Calculations with PBEsol in Quantum ESPRESSO are made for one candidate at a time to find which of 10 films that contain phosphorus has a band gap of 0.95 eV to within 0.10 eV.

The mean nearest-neighbour distance of each candidate is known from earlier calculations and is listed below.

```
candidate        crystal structure                    film  mean nearest-neighbour distance (Å)
Ga5As4P(11-20)                 R3m                   4.0 Å                                2.369
BaLiGaP2(100)                I-4m2                   6.0 Å                                2.532
Na3PN2O6(010)                 Imm2                   5.2 Å                                1.601
In5Sb3P2(100)                 Imm2                   6.6 Å                                2.626
MgCuP(100)                    Pnma                  12.9 Å                                2.418
ZnIn4P4S(11-20)                R3m                   4.1 Å                                2.410
NbP(11-20)                 WC type                   6.6 Å                                2.462
Al2BAs2P(010)                    –  11 Å, P at the surface                                2.172
Al2PN(11-20)                  P3m1                   5.2 Å                                1.966
AlGaPN(010)                     Cm                   3.5 Å                                1.933
```

Earlier results for films that contain phosphorus show that those with a larger mean nearest-neighbour distance mostly have a smaller band gap. This guides the choice of candidates.

The first candidate is Na3PN2O6(010). Its band gap comes out as 2.41 eV.

The result is too high. Al2BAs2P(010), with a larger mean nearest-neighbour distance (2.172 Å), follows and gives 0.57 eV.

Fitting a straight line to the last two results gives a mean nearest-neighbour distance near 2.054 Å. Al2PN(11-20), with 1.966 Å, is closest among those left and returns 1.39 eV.

Search stopped. Judging by the results and the rule that guided the search, the mean nearest-neighbour distance of the wanted crystal should lie between 1.966 Å and 2.172 Å. None of the candidates left untried has a mean nearest-neighbour distance in that range. The closest result came from Al2BAs2P(010), at 0.57 eV. In total, three runs were made.